At which pressure does the density of GaAgTe2 (I-42d) come to 6.089 g/cm³, within 0.010 g/cm³? The search answers this with r2SCAN calculations in VASP 6.6.1. Calculations are available only at 0, 0.5, 1 and 2 GPa.

Run 1 is at 0.5 GPa and gives 5.924 g/cm³. A result that is too low calls for a change of setting. The change is chosen because pressure raises the density. 1 GPa is taken next. It yields 5.983 g/cm³. The last two runs define a straight line. It meets the target at about 1.90 GPa. The next run is at 2 GPa, the nearest available setting, and gives 6.095 g/cm³. The tolerance is met. The search took three runs in total.